The target was a maximum zone-centre phonon frequency without LO shift of 231 cm⁻¹, within 40 cm⁻¹, among 11 crystals of space group C2/m. Each candidate was calculated separately with MACE-MPA-0+D3(BJ) in MACE.

The known values of mean atomic mass for the candidates were:

\begin{tabular}{lr}
\hline
candidate & mean atomic mass (u) \\
\hline
InAuI4 & 136.6 \\
GaCuCl4 & 45.8 \\
CsLuS2O8 & 41.7 \\
CaMg2I6 & 94.5 \\
CuPH2O2 & 21.4 \\
LiAsBr4 & 66.9 \\
Sc2Ge2O7 & 31.6 \\
Ce3HfO8 & 60.6 \\
HfPt2Se6 & 115.8 \\
YScIn2N4 & 52.4 \\
LaAlAu2O4 & 78.0 \\
\hline
\end{tabular}

For crystals of space group C2/m, earlier results showed that the maximum zone-centre phonon frequency without LO shift was mostly lower where the mean atomic mass was higher. The search made use of this.

1. First, LaAlAu2O4 was calculated, giving 640 cm⁻¹.
2. The result exceeded the target, and CaMg2I6, whose mean atomic mass was 94.5 u, was chosen for its higher mean atomic mass. It gave 254 cm⁻¹.

This was the crystal that had been looked for, and the search ended.